Calculations with r2SCAN in GPAW are used to find the biaxial strain in the (0001) plane that brings the band gap of CdAs2O6 (P-31m) to 2.18 eV, within 0.03 eV. Relaxation of the crystal structures was done first, with PBEsol. Calculations are available only at the following settings: 0, +1, +2 and +3 %.

Starting at 0 %, the value comes out as 2.81 eV. A value that is too high at an extreme setting leaves one direction open. The search moves to +1 %, which gives 2.64 eV. The last two runs, joined by a straight line, meet the target at about +3.7 %. The run at +3 %, the nearest available, gives 2.18 eV. This is within the tolerance, which ends the search after three runs.